## Choosing one of the crystals of three elements by its band gap

Among 11 crystals of three elements, I searched for the one whose band gap is 6.094 eV, with a tolerance of 0.200 eV. I calculated the band gap for each candidate in turn using HSE06@PBE in GPAW 26.7.0. The crystal structures used here had already been relaxed with r2SCAN. The table below lists the mean atomic mass of each candidate, which was already known.

```
candidate        mean atomic mass (u)
SiGeO4 (P321)                    27.5
InAgS2 (I4/mcm)                  71.7
Mg2As2O7 (C2/m)                  28.2
SrAl2Se4 (Cccm)                  65.4
MgZn4S5 (Imm2)                   44.6
Si11GeN16 (P1)                   21.6
KSrI3 (P4/mbm)                  101.5
ZrGeO4 (I4_1/a)                  38.0
Ca4P2O (I4/mmm)                  34.0
BeSiN2 (Pmn2_1)                  16.3
Zn2TeS (P3m1)                    72.6
```

For crystals of three elements, earlier results suggest that the band gap is mostly smaller when the mean atomic mass is higher. I used this rule to pick candidates. For KSrI3, the first candidate, I got a band gap of 4.344 eV. This was too low, so I chose a crystal with a lower mean atomic mass next: Zn2TeS, whose mean atomic mass is 72.6 u. It gave 1.205 eV. Against my expectation, Zn2TeS moved the result away from the target. So other things besides the mean atomic mass must play a role, and I carried on. To bring the result up, I went to Si11GeN16, which has a lower mean atomic mass (21.6 u). Its result was 5.938 eV. That meets the target of 6.094 eV within the tolerance, so this is the crystal I wanted, found after three runs.